**Searching among crystals of four elements for a prescribed minimum direct gap**

The question here is which of 11 crystals of four elements has a minimum direct gap of 0.55 eV, within 0.10 eV. The minimum direct gap is calculated with r2SCAN+rVV10 in the unnamed code, for one candidate at a time.

The mean atomic mass is already known for every candidate and is listed in the table below.

| candidate | mean atomic mass (u) |
|---|---|
| HfGeSn2O8 (Pmm2) | 51.38 |
| SnBiSbTe4 (R3m) | 137.12 |
| Sc2GeTe3Se (Imm2) | 89.19 |
| Zr2TiSnO8 (I-42m) | 39.75 |
| CaHf2PbO6 (P4/mmm) | 70.03 |
| ScAlCu2O4 (P-3m1) | 32.88 |
| Ga2Cu2Se3S (C2) | 66.94 |
| Ba2TaInO6 (Fm-3m) | 66.64 |
| Ba2SrTi3O9 (P-3m1) | 43.32 |
| RbPb2AsBr2 (P-6m2) | 122.43 |
| Sc3GaInN5 (R3m) | 38.94 |

Earlier results for crystals of four elements show that those with a higher mean atomic mass mostly have a smaller minimum direct gap. This guides the choice among the candidates.

For the first candidate, Ba2TaInO6, the minimum direct gap is found to be 4.86 eV.

This is too high, so a crystal with a higher mean atomic mass comes next: SnBiSbTe4, whose mean atomic mass is 137.12 u. It gives 0.54 eV.

This meets the target 0.55 eV within the tolerance, and the search among the crystals concludes after two runs.